Which strain along [1-100] under uniaxial stress brings CdS (wurtzite) to the wanted volume per atom

The question was at which strain along [1-100] under uniaxial stress the volume per atom of CdS (wurtzite) reaches 25.870 Å³, within 0.006 Å³. I answered it with mBEEF calculations in VASP 6.6.1. Only -0.5, 0, +0.5 and +1 % are available as settings for these runs.

I started at 0 %, which gave 25.831 Å³.

With the current value too low, and given that stretching a crystal usually gives it more volume, the sensible next step was +1 %. It produced 25.912 Å³.

From a linear estimate through the last two runs, the target should be at about +0.48 %. At +0.5 %, the nearest available setting, the result was 25.871 Å³.

Since that falls inside the tolerance, no further runs were needed. In total it took three runs.

I have put every run mentioned above into the table below, listed in the order they were carried out.

```
strain (%),volume per atom (Å³)
0,25.831
1,25.912
0.5,25.871
```